Which of 12 crystals that contain tungsten has a band gap of 0.583 eV, within 0.030 eV? Candidates are calculated one at a time with vdW-DF-cx in Quantum ESPRESSO. All structures used here had previously been relaxed with PBE+D3(BJ). The following table gives the known mean atomic mass of every candidate.

| candidate | structure | mean atomic mass (u) |
|---|---|---|
| Ti2WMoS8 | Pmm2 | 53 |
| WPCl | P-6m2 | 83 |
| W2Mo2Se5S3 | P3m1 | 88 |
| WSeS | P-3m1 | 98 |
| HfW3S8 | P-6m2 | 82 |
| WSe2 | P6_3/mmc | 114 |
| WMoSe4 | P-6m2 | 99 |
| TaWS4 | Cm | 82 |
| WMoTe4 | P-6m2 | 132 |
| TiVWMoS8 | Pmm2 | 53 |
| WSeS | P-6m2 | 98 |
| WTeS | R3m | 114 |

For crystals that contain tungsten, earlier results indicate that the band gap is mostly larger when the mean atomic mass is higher. This rule guided the next choice. The first candidate is Ti2WMoS8, with a band gap of 0.000 eV. Too low a value calls for a higher mean atomic mass. The next candidate, W2Mo2Se5S3 with 88 u, gives 0.590 eV. With this result the search is complete: this crystal is the one required.